Here is how I searched the 10 crystals of space group R-3m for one with a maximum zone-centre phonon frequency without LO shift of 301 cm⁻¹, to within 20 cm⁻¹. Each maximum zone-centre phonon frequency without LO shift was calculated separately with PET-MAD-S 1.6 in UPET 0.3.1. Each candidate's mean nearest-neighbour distance was already available from earlier calculations, and the table below lists them.

| candidate | mean nearest-neighbour distance (Å) |
|---|---|
| PtRu | 2.7196 |
| Ge2Sn2Se3S | 2.8661 |
| YScAl2N4 | 2.1678 |
| NaGaF4 | 2.0238 |
| ZnAl4Pd | 2.5313 |
| V2GaC | 2.1865 |
| AlGa4N5 | 2.0840 |
| HfTi2Nb2N5 | 2.1625 |
| NaLuO2 | 2.2960 |
| InCuTe2 | 2.8638 |

The choice was guided by earlier results for crystals of space group R-3m, where those with a larger mean nearest-neighbour distance mostly have a lower maximum zone-centre phonon frequency without LO shift.

I started with Ge2Sn2Se3S, whose maximum zone-centre phonon frequency without LO shift came out at 223 cm⁻¹.

Being too low, the result pointed to a crystal with a smaller mean nearest-neighbour distance. That was PtRu, at 2.7196 Å, with a result of 225 cm⁻¹.

The value fell short, so I went on to ZnAl4Pd, whose mean nearest-neighbour distance of 2.5313 Å is smaller. It came out at 303 cm⁻¹.

That makes this crystal the one being looked for, and the search stops here.